**Picking one of the crystals of three elements by its longitudinal speed of sound**

Goal: find, among 11 crystals of three elements, one with a longitudinal speed of sound of 7.15 km/s (±0.10 km/s). Each candidate is calculated in turn with PET-OMat-S in UPET 0.3.1. Earlier calculations give the mean nearest-neighbour distance of each candidate:

| candidate | mean nearest-neighbour distance (Å) |
|---|---|
| CoRuSi4 (P4/mmm) | 2.35 |
| Zr6TiN7 (R-3m) | 2.27 |
| Ta2Co3Ru3 (Pmmm) | 2.64 |
| GdCoNi4 (Cmmm) | 2.48 |
| VZn2Au (P4/mmm) | 2.73 |
| NbNiCu2 (F-43m) | 2.58 |
| CoRu2Si6 (P-3m1) | 2.38 |
| In2NiPd (C2/m) | 2.69 |
| K4SeS (R-3m) | 3.26 |
| In5As3P2 (Imm2) | 2.61 |
| Ba2CaN2 (I4/mmm) | 2.43 |

Among crystals of three elements, those with a larger mean nearest-neighbour distance have mostly had a lower longitudinal speed of sound in earlier results. That guides which candidate to try. First candidate In5As3P2, result 4.21 km/s. As the value fell short of the target, Zr6TiN7, whose mean nearest-neighbour distance is smaller at 2.27 Å, was calculated next and gave 7.73 km/s. A straight line through the last two results puts the target at a mean nearest-neighbour distance of about 2.33 Å. Closest among those left is CoRuSi4 (2.35 Å), which gives 6.35 km/s. Result: nothing found. To reach 7.15 km/s, the crystal would need a mean nearest-neighbour distance in the range 2.27 Å to 2.35 Å, judging by the runs so far and the search rule. None of the candidates not yet tried lies there. The closest was Zr6TiN7, with 7.73 km/s.